SiGeO4 (Cmmm): solving for the biaxial strain in the (001) plane that yields a given band gap

The question here is at which biaxial strain in the (001) plane the band gap of SiGeO4 (Cmmm) reaches 5.24 eV, within 0.02 eV. We answer it with G0W0@LDA calculations in ABINIT 10.8.3. Structure relaxation was done in an earlier step, using PBEsol. The settings available for a run are 0, +0.8, +1.6 and +2.4 %, and nothing in between.

The first run, at 0 %, gives 5.48 eV. With the first run at the end of the range already too high, every remaining candidate lies on one side. The workflow picks +1.6 % and obtains 5.23 eV. The result falls within the tolerance, which completes the search. Exactly 5.24 eV would correspond to about +1.536 %, going by interpolation between the runs.